# Finding the strain along [001] under uniaxial stress that gives Y2Hf2O7 (Fd-3m) a chosen density

For Y2Hf2O7 (Fd-3m), the question is which strain along [001] under uniaxial stress gives a density of 7.361 g/cm³ within 0.008 g/cm³. It is answered with PBE calculations, run in GPAW 26.7.0. Runs are possible at -2, -1, 0, +1 and +2 %, and not at any setting in between.

A first run is made at 0 %. It gives 7.378 g/cm³. Here the value is too high, and stretching a crystal usually lowers its density. This points to +1 % as the next setting, which yields 7.340 g/cm³. Neither of the adjacent settings 0 % and +1 % gives a result within the tolerance, although the target of 7.361 g/cm³ lies between them. The nearer one is 0 %, with 7.378 g/cm³. If the result varied linearly between them, the target would be reached at about +0.4 %.